Our aim is to find the strain along [010] under uniaxial stress at which TiW3 (C2/m) has a transverse strain of -0.63 %, within 0.07 %. To this end we carry out a series of PET-OMat-S calculations in UPET. The calculations, however, can be carried out only at -2, -1, +1 and +2 %, so any answer has to come from among these settings.

The search opens with a run at -2 %, which gives 0.73 %. To correct a value that is too high, we use the fact that a crystal that is stretched in one direction usually shrinks across it. It points to -1 % as the next setting, for which we find 0.36 %. By a linear estimate from the last two runs, the target should lie at about +1.7 %. The run at +2 %, the nearest setting available, gives -0.67 %. Since this is within the tolerance of the target, the search ends at this point.